This section seeks, among 12 cadmium-doped crystals, one whose substitution energy is 4.32 eV within 0.20 eV. Each candidate is calculated in turn with r2SCAN+rVV10 in the unnamed code.

From earlier calculations, the change in volume per atom is available for every candidate. These values appear in the table that follows.

```
candidate   crystal structure                      defect  change in volume (%)
TiAg                   P4/nmm  Cd-doped, cell of 32 atoms                 0.490
AlAgO2                 Pna2_1  Cd-doped, cell of 32 atoms                 2.601
ZrAg5                  P4/mmm  Cd-doped, cell of 24 atoms                 0.598
In3AgP2Se2              P-4m2  Cd-doped, cell of 32 atoms                -0.407
Ga6P5N                     Cm  Cd-doped, cell of 36 atoms                 1.131
Ga2In2Se3S               P3m1  Cd-doped, cell of 32 atoms                 0.350
InCuSe2                 I-42d  Cd-doped, cell of 32 atoms                -0.341
GeSe                     Pnma  Cd-doped, cell of 32 atoms                 0.214
PbTe                rock salt  Cd-doped, cell of 32 atoms                -1.173
Ga3InP4                  Amm2  Cd-doped, cell of 32 atoms                -0.298
GeSb4Te7                P-3m1  Cd-doped, cell of 48 atoms                -1.518
Mg2GeO4                spinel  Cd-doped, cell of 56 atoms                 1.596
```

As earlier results for cadmium-doped crystals show, those with a larger change in volume per atom tend to have a higher substitution energy, which serves as a guide in choosing candidates.

First, Cd-doped InCuSe2 is calculated, giving a substitution energy of 0.30 eV. To bring the value up, the next candidate is Cd-doped Mg2GeO4, whose change in volume per atom is larger at 1.596 %. The result is 4.31 eV. With this result inside the tolerance, the search among crystals ends after two runs.